### Searching crystals of three elements for a given band gap

Which of 10 crystals of three elements has a band gap of 9.36 eV, within 0.20 eV? To answer this, the candidates are calculated one at a time with G0W0@PBE in VASP. Before these calculations, the structures were relaxed with PBEsol.

The following table gives the mean atomic mass of every candidate. This property is known in advance.

```
candidate     structure  mean atomic mass (u)
Al4Sb3P           P-4m2                  63.0
AlGa2Sb3          I-4m2                  88.6
Cu3AgO2            R-3m                  55.1
Al2GaP3            Imm2                  36.1
Si2CO6               C2                  18.2
TiSnO4            I-4m2                  38.4
Al4Sb3As           P3m1                  68.5
Al2InP3            P3m1                  43.6
SiGeO4           I4_1md                  27.5
ZrPdGe     half-Heusler                  90.1
```

For crystals of three elements, a higher mean atomic mass mostly goes with a smaller band gap. The search uses this as a guide. The search begins with ZrPdGe, which gives 0.94 eV. This is too low. So the next candidate should have a lower mean atomic mass. It is Si2CO6, with a mean atomic mass of 18.2 u. It gives 9.28 eV. This is the crystal that was looked for. The search ends here.